Maximum zone-centre phonon frequency without LO shift of Cd2SeS (P3m1) as a function of pressure

Target: a maximum zone-centre phonon frequency without LO shift of 266.8 cm⁻¹ (within 0.7 cm⁻¹) for Cd2SeS (P3m1). The pressure is varied and each setting is calculated with PBEsol in VASP. The entries for this crystal cover 0, 0.5, 1, 1.5 and 2 GPa and no other settings.

Starting at 0 GPa, the run gives 263.1 cm⁻¹.

Because the first run, at the end of the range, gave too low a value, all remaining candidates lie on one side. The next is 0.5 GPa, with a result of 266.6 cm⁻¹.

With this run the target of 266.8 cm⁻¹ is reached within the tolerance, after two runs in all.